This search looks for the biaxial strain in the (001) plane at which the density of SiSn (Pmma) equals 4.54 g/cm³, to within 0.01 g/cm³. All runs are done with GFN1-xTB in tblite. The available settings are -1.5, -0.75, 0, +0.75 and +1.5 %, and no others can be run.

Starting at -1.5 %, the calculation gives 4.58 g/cm³. So far the result is too high. It is known that stretching a crystal usually lowers its density. This points to 0 % as the next setting, which gives 4.53 g/cm³. That meets the target within the tolerance, so the search finishes with two runs.